At which biaxial strain in the (0001) plane does the density of InSe (P-6m2) come to 5.25 g/cm³, within 0.01 g/cm³? This is determined from rev-vdW-DF2 calculations carried out in VASP. Only the settings -1.2, 0, +1.2 and +2.4 % are accessible to the calculations.

A first calculation at 0 % gives 5.39 g/cm³. The current value is too high. It is known that stretching a crystal usually lowers its density. The search therefore moves to +2.4 %, which yields 5.25 g/cm³. This value meets the target of 5.25 g/cm³ within the tolerance, and no further run is needed.